The mean nearest-neighbour distance of Ti2SnC (P6_3/mmc) depends on the shear strain between [0001] and [1-100]. Using WC in SIESTA, we search for the setting that brings it to 2.306 Å, within 0.002 Å. Each run must use one of the following settings: 0, +2.25, +4.5 and +6.75 %.

The run at 0 % serves as a starting point and gives 2.335 Å. An initial value above the target, obtained at the limit of the range, left settings on only one side to try. Next was +2.25 %: 2.321 Å. A linear estimate from the last two runs places the target near +4.7 %. We therefore run at +4.5 %, the closest setting available, and obtain 2.307 Å. This agrees with the target of 2.306 Å within the tolerance, which concludes the search after three runs.

The table below lists all runs described above, in the order in which they were carried out.

| strain (%) | mean nearest-neighbour distance (Å) |
|---|---|
| 0 | 2.335 |
| 2.25 | 2.321 |
| 4.5 | 2.307 |